Among 9 crystals of space group Cc, one is sought with a volume per atom of 12.07 Å³, within 0.60 Å³. Since each volume per atom must be calculated with GFN1-xTB in tblite 0.8.0, the candidates are taken one by one.

For all candidates, the mean atomic mass is known in advance:

| candidate | mean atomic mass (u) |
|---|---|
| SiC3 | 16.03 |
| In4AsP3 | 78.39 |
| In3AsP2 | 80.22 |
| Ge3Sn | 84.15 |
| GaAlAs2 | 61.64 |
| SiSn | 73.40 |
| Si2PbN4 | 45.63 |
| Al3BP4 | 26.96 |
| Al3GaP4 | 34.32 |

Among crystals of space group Cc, a higher mean atomic mass has mostly been found together with a larger volume per atom in earlier results. The search makes use of this.

Starting with Ge3Sn, the volume per atom is found to be 23.36 Å³. Too high. We move to a lower mean atomic mass and take Si2PbN4, whose mean atomic mass is 45.63 u. The result is 12.37 Å³. This crystal is therefore the one that was sought, and the search ends here.